# CsMn2P2 (I4/mmm): which biaxial strain in the (001) plane gave the volume per atom we were after

We used VASP with PW91 to work out which biaxial strain in the (001) plane gave CsMn2P2 (I4/mmm) a volume per atom of 21.11 Å³, allowing 0.04 Å³ either way. Only the settings -1.6, -0.8, 0, +0.8 and +1.6 % are admissible for the calculations.

We opened with a run at 0 %. It returned 21.53 Å³. At this point the value was too high. We knew that stretching a crystal usually gives it more volume, so we moved to −1.6 %, which gave 21.09 Å³. So we had hit the target within the tolerance and stopped.